Target: a band gap of 3.321 eV, within 0.100 eV. Candidates: 12 crystals of space group P-43m. Method: PBEsol in FLEUR, one candidate per run. All calculations start from structures relaxed earlier with PBE. Known beforehand for all candidates is the mean atomic mass, given here:

```
candidate  mean atomic mass (u)
B4Sb3As                      60
In4Sb3P                     107
NbAg3S4                      68
AlGa3P4                      45
GaIn3Sb4                    113
GaAl3N4                      26
ScAl3N4                      23
B4SbAs3                      49
GaIn3As4                     89
Al4P3N                       27
LiZnN                        29
Al3BN4                       18
```

Among crystals of space group P-43m, a higher mean atomic mass has mostly gone with a smaller band gap in earlier results. The search uses this as a guide.

First, GaIn3Sb4 is calculated. Result: 0.000 eV. Since the value is below the target, the search moves to a lower mean atomic mass. GaAl3N4, at 26 u, yields 3.256 eV. This crystal is the one sought, and the search stops after two runs.